### Searching among crystals of space group R-3m that contain oxygen for a chosen Fermi velocity

The question is which of 13 crystals of space group R-3m that contain oxygen has a Fermi velocity within 0.2 ×10⁵ m/s of 6.9 ×10⁵ m/s. Calculations with PBE in Quantum ESPRESSO are made for one candidate after another.

The candidates and their known mean atomic masses are listed below.

```
candidate  mean atomic mass (u)
Co2SO                      41.5
In2CO                      64.4
Ti2CO                      30.9
MgPtO2                     62.8
Cu2SeO                     55.5
In2TeO                     93.3
LiNiO2                     24.4
HgSbO2                     88.6
Hf2CO                      96.2
Nb2CO                      53.5
Fe2SO                      39.9
MgFeO2                     28.0
CuAuO2                     73.1
```

Among crystals of space group R-3m that contain oxygen, a higher mean atomic mass mostly goes with a higher Fermi velocity, as earlier results show. The search uses this to choose the next candidate.

1. LiNiO2 is calculated first. The result is 1.6 ×10⁵ m/s.
2. Since the result is too low, HgSbO2 is chosen next for its higher mean atomic mass of 88.6 u. It yields 2.5 ×10⁵ m/s.
3. Being below the target, this calls for a candidate with a higher mean atomic mass. Hf2CO, at 96.2 u, gives 6.8 ×10⁵ m/s.

This value is within the tolerance. The search thus ends after three runs with this crystal.